Among 10 crystals that contain nitrogen, we seek one with a band gap of 1.93 eV (within 0.08 eV). Candidates are calculated singly, with r2SCAN+D3(BJ) in VASP, until one meets this. The crystal structures had been relaxed beforehand with another method, PBEsol. The candidates, with their known mean atomic mass, are listed in the following table.

```
candidate  structure  mean atomic mass (u)
Ca2HN          P-3m1                    24
AlIn3N4          R3m                    53
GaInSbN         Pmm2                    80
AlGaPN            Pm                    35
Cu2NCl         P-6m2                    44
Ge2SiN4         Imma                    33
Mg4AsNCl2      I-4m2                    32
Al2GaP2N          Cm                    33
K6I3N          Fm-3m                    63
SrZn2N2         P2/m                    49
```

Among crystals that contain nitrogen, a higher mean atomic mass has mostly gone together with a smaller band gap in earlier results, and this is used to choose among the candidates.

For the first candidate, K6I3N, the band gap comes out at 0.16 eV.

Since the value falls short of the target, the next candidate should have a lower mean atomic mass. This is AlGaPN, at 35 u, which yields 0.00 eV.

The result for AlGaPN runs against the expected tendency and moves away from the target. Other things besides mean atomic mass must play a part, so the search continues. As the result lies below the target, the next choice is Ca2HN, with a lower mean atomic mass of 24 u. It gives 1.97 eV.

Since this agrees with 1.93 eV, the crystal sought has been found, after three runs.